## Searching over share of Ga replaced by Al for a target density in Nb3Ga3N8 (P-6)

The task is to find the share of Ga replaced by Al at which Nb3Ga3N8 (P-6) has a density of 4.7 g/cm³. A result within 0.1 g/cm³ counts. We use LDA in VASP 6.6.1. Our choice is limited to 0, 33.3, 66.7 and 100 %. Any other setting is outside what we can compute.

The first run is at 100 %. It gives 4.1 g/cm³.

The first run sat at the edge of the available settings. Its result was too low, so every remaining candidate lies on one side. We try 33.3 % and get 4.7 g/cm³.

The result lies within the tolerance. The search is over after two runs.